Using PBEsol in ABINIT, we searched for the strain along [110] under uniaxial stress at which the minimum optical phonon frequency of GaP (zinc blende) equalled 353 cm⁻¹ within 1 cm⁻¹. Only -2, -1, +1 and +2 % were open to calculation, so the answer had to be chosen from among these values.

The search started with a run at −2 %, which gave 358 cm⁻¹. With the first run at the end of the available range and its result too high, every remaining candidate lay on one side. We took +1 % next and obtained 353 cm⁻¹. This fell within the tolerance, so the search was complete after two runs.